The target is a mean nearest-neighbour distance of 2.3298 Å for LiTi4CuS8 (F-43m), within 0.0008 Å. I varied the strain along [111] under uniaxial stress and calculated each setting with GFN1-xTB in tblite. The runs are limited to -2, -1, 0, +1 and +2 %.

Starting at -2 %, I got 2.3138 Å. Right now the value is too low. Since stretching a crystal usually moves its atoms apart, I moved to 0 %. The value there is 2.3226 Å. A linear estimate through the last two runs points to about +1.6 %. +2 % is the nearest setting available, and it gives 2.3299 Å. This is close enough to 2.3298 Å. The search ends after three runs.

Here are all the runs, in the order I made them.

| strain (%) | mean nearest-neighbour distance (Å) |
|---|---|
| -2 | 2.3138 |
| 0 | 2.3226 |
| 2 | 2.3299 |